Picking one of the crystals that contain oxygen by its shear modulus

Among 9 crystals that contain oxygen, we look for a shear modulus of 66.16 GPa. Anything within 2.00 GPa will do. The shear modulus comes from SevenNet-0 calculations in SevenNet 0.13.0, done for one candidate after another.

The table below lists the formation energy for each candidate. These values come from earlier calculations.

```
candidate,structure,formation energy (eV/atom)
Sr2HfTiO6,Fm-3m,-3.29
Ba2TiNbO6,P4/mmm,-2.97
TiPbTeO2,P4/mmm,-1.25
Mg2SeSO8,Amm2,-1.71
LaSbO4,Cmc2_1,-2.39
Ga2In2SiO8,C2/m,-1.91
BaSr2Ti3O9,P-3m1,-3.16
YAlO3,Imma,-3.32
ScZn2Al3O8,R-3m,-2.70
```

For crystals that contain oxygen, past results show a trend. When the formation energy is higher, the shear modulus is mostly lower. We let this guide the search. We start with BaSr2Ti3O9. The result is 98.15 GPa. Above the target, so the next candidate should have a higher formation energy. LaSbO4, at −2.39 eV/atom, gives 60.50 GPa. Draw a straight line through the last two results. It puts the target at a formation energy of about −2.51 eV/atom. Of the candidates left, ScZn2Al3O8 comes nearest, at −2.70 eV/atom. It gives 81.45 GPa. After three runs, the search stops here. The results so far and the search rule point to a formation energy between −2.70 eV/atom and −2.39 eV/atom. None of the untried candidates has a value in that range. The closest result was that of LaSbO4, at 60.50 GPa.